# Density of crystals that contain titanium: search for a target value

The task is to find which of 11 crystals that contain titanium has a density of 3.79 g/cm³, within 0.20 g/cm³. The density is calculated for one candidate at a time with r2SCAN in the unnamed code. The following table lists the candidates with their mean atomic masses, which are known beforehand.

\begin{tabular}{lrr}
\hline
candidate & structure & mean atomic mass (u) \\
\hline
TiNi2B & Heusler & 44.0 \\
HfTiGe2O8 & Immm & 41.6 \\
TiPbTeO2 & I4mm & 82.9 \\
TiNbPb2O6 & Pmm2 & 65.1 \\
TiMo2SiC4 & P3m1 & 39.5 \\
TiSiO4 & P2\_1 & 23.3 \\
Ti2CuW & P4/mmm & 85.8 \\
ZrTiNbN3 & Imm2 & 45.7 \\
Ti3MoS8 & Cmmm & 41.3 \\
TiAlSi & Amm2 & 34.3 \\
Sr2HfTiO6 & Fm-3m & 49.8 \\
\hline
\end{tabular}

The selection uses a trend from earlier results for crystals that contain titanium: where the mean atomic mass is higher, the density is mostly higher.

Starting with HfTiGe2O8, the result is 6.63 g/cm³.

Above target. Next is TiSiO4, with a lower mean atomic mass (23.3 u). Result: 1.89 g/cm³.

A straight line through the last two results puts the target at a mean atomic mass of about 30.6 u. Of the remaining candidates, TiAlSi comes nearest (34.3 u), and it gives 3.81 g/cm³.

With this result the target of 3.79 g/cm³ is met. This is the crystal sought.